This search targets a volume per atom of 18.294 Å³, within 0.005 Å³, for Hg2MoO4 (P2_1/c). The variable is the strain along [001] under uniaxial stress, and PET-OMat-S+D3(BJ) calculations in UPET 0.3.1 supply each value. Only the settings 0, +0.8, +1.6 and +2.4 % enter the calculations, so the answer must come from among them.

A first run at +1.6 % returns 18.262 Å³. The value so far is too low. Since stretching a crystal usually gives it more volume, the search moves to +2.4 %, which gives 18.297 Å³.

With this result inside the tolerance, the search concludes. From an interpolation between the runs, exactly 18.294 Å³ falls at about +2.331 %.